## Searching films with (11-20) faces for a wanted ionisation energy

I looked for a crystal among 11 films with (11-20) faces whose ionisation energy is 6.02 eV, allowing 0.08 eV either way, using PBE in Quantum ESPRESSO on one candidate at a time. I list the band gap of each candidate here, as known from earlier calculations.

\begin{tabular}{lrrr}
\hline
candidate & crystal structure & film & band gap (eV) \\
\hline
In4AsP2N(11-20) & R3m & 4.1 Å & 1.499 \\
Cd5SeS4(11-20) & R3m & 4.2 Å & 2.024 \\
LaBiS3(11-20) & P3m1 & 6.9 Å & 1.968 \\
Sc2CS(11-20) & P3m1 & 5.7 Å & 1.012 \\
AlGaO3(11-20) & R3c & 4.9 Å & 1.951 \\
Al3GaSb2P2(11-20) & R3m & 6.2 Å & 0.201 \\
Ga4InAs2P3(11-20) & R3m & 6.0 Å & 0.532 \\
AlGa2InAs4(11-20) & R3m & 8.3 Å & 1.147 \\
Ga2SbP(11-20) & P3m1 & 6.2 Å & 0.415 \\
K2NaCl3(11-20) & P-3m1 & 8.6 Å & 4.360 \\
Sc3Al2GaN6(11-20) & – & 9 Å, Ga at the surface & 0.981 \\
\hline
\end{tabular}

In earlier results for films with (11-20) faces, the band gap and the ionisation energy mostly rise together, with a larger band gap usually meaning a higher ionisation energy. This guides my choice.

1. I start with Al3GaSb2P2(11-20), which gives 5.08 eV.
2. The result is too low. Next is AlGa2InAs4(11-20), whose band gap is larger at 1.147 eV, and it gives 5.04 eV.
3. Against the rule of thumb, AlGa2InAs4(11-20) takes the value further from the target. So the band gap is not the only factor, and the search continues. To bring the value up I go to a larger band gap: LaBiS3(11-20) at 1.968 eV gives 5.12 eV.
4. To bring the value up I go to a larger band gap: Cd5SeS4(11-20) at 2.024 eV gives 5.94 eV.

This crystal meets the target within the tolerance, and I stopped after four runs.